PBEsol calculations in VASP are used to find the biaxial strain in the (001) plane at which CoNiSi4 (P4/mmm) has a minimum optical phonon frequency of 193.5 cm⁻¹, to within 1.0 cm⁻¹. Calculations can be done at -4.5, -3, -1.5 and 0 % only.

At 0 % the calculation gives 183.9 cm⁻¹. The first run used a setting at one end of the available range, and its value came out too low. Only settings on one side remain, so the next run uses −3 %. It gives 204.0 cm⁻¹.

From a linear estimate, the target lies at about −1.4 %. Running the nearest setting, −1.5 %: 194.1 cm⁻¹. This is within the tolerance, so the search ends.